My aim is a crystal among 8 crystals that contain gallium with a minimum direct gap of 5.333 eV, give or take 0.200 eV. I run G0W0@PBE calculations in VASP 6.6.1 for one candidate after another. All structures were relaxed beforehand with PBEsol, and I kept them fixed for the calculations reported here.

Here is the mean atomic mass of every candidate, known in advance.

```json
[
  {"candidate": "Sc2AlGaO6", "structure": "P-6m2", "mean atomic mass (u)": 28},
  {"candidate": "Al3GaO6", "structure": "R3", "mean atomic mass (u)": 25},
  {"candidate": "Ga2O3", "structure": "R-3c", "mean atomic mass (u)": 37},
  {"candidate": "SrLaGaO4", "structure": "I4mm", "mean atomic mass (u)": 51},
  {"candidate": "Al3GaSb3As", "structure": "Cm", "mean atomic mass (u)": 74},
  {"candidate": "Ga3Sb2P", "structure": "Imm2", "mean atomic mass (u)": 81},
  {"candidate": "ScGaCu2O4", "structure": "P-3m1", "mean atomic mass (u)": 38},
  {"candidate": "LiGaTe2", "structure": "I-42d", "mean atomic mass (u)": 83}
]
```

For crystals that contain gallium, the minimum direct gap is mostly smaller where the mean atomic mass is higher, according to earlier results. This guided my choice.

First I calculated Ga2O3, and the minimum direct gap is 4.753 eV. Since the result is too low, I moved to Sc2AlGaO6, whose mean atomic mass is lower at 28 u. The result is 5.302 eV. This is the crystal I was looking for, so the search ends after two runs.